For Ta2Nb2SbAs4P3 (Cm), the biaxial strain in the (010) plane is to be found at which the volume per atom comes to 17.843 Å³ ± 0.010 Å³. Each setting is calculated with SevenNet-l3i5 in SevenNet 0.13.0. We can perform runs at -1.5, -1, -0.5 and 0 %, but at no other settings.

Run 1 is made at 0 %. It gives 18.017 Å³. Because stretching a crystal usually gives it more volume, a result that is too high tells us which side to search next. The protocol takes -0.5 % and obtains 17.929 Å³. A linear estimate from the last two points puts the target near -0.99 %, so the run is made at -1 %, the closest setting available, and gives 17.843 Å³. This meets the target of 17.843 Å³: at -1 % the value is 17.843 Å³. The search took three runs.